Among 12 crystals of space group Pm-3m, a crystal with a volume per atom of 16.65 Å³ within 0.70 Å³ is sought. The candidates are calculated one after another with PBEsol in VASP.

Known values of the mean atomic mass for the candidates are collected in the following table.

```
candidate,mean atomic mass (u)
Li3TlSe3,66.0
Sc4Se3N,53.8
CoMo15,93.6
Li4H3I,19.7
Cr4C3N,32.3
Zn4S3O,46.7
Sc3HfN4,46.2
TeSe7,85.0
Zr3AlN,62.9
Sc3InO,53.1
BaCa3O,54.7
SnPb3Se4,132.0
```

Among crystals of space group Pm-3m, a higher mean atomic mass has been found in earlier results to go mostly with a larger volume per atom, and the selection was guided accordingly. A value of 11.15 Å³ is found for the first candidate, Sc3HfN4. The result lies below the target. Accordingly, Li3TlSe3, whose mean atomic mass of 66.0 u is higher, is calculated next and gives 23.90 Å³. A straight-line estimate through the latest two results gives a mean atomic mass of about 54.7 u. Of the candidates not yet calculated, BaCa3O lies nearest, at 54.7 u, and yields 29.18 Å³. Contrary to expectation, the calculation of BaCa3O moves the result away from the target. The mean atomic mass is thus not all that counts, and the search is continued. To lower the result, a crystal with a lower mean atomic mass is selected: Zn4S3O (46.7 u). Its calculation yields 14.41 Å³. From a straight line through the last two points, the target is expected near a mean atomic mass of 47.9 u. Among those remaining, Sc3InO (53.1 u) is nearest, and its calculation gives 17.00 Å³. The target of 16.65 Å³ is reached within the tolerance, and the search was completed after five runs with this crystal.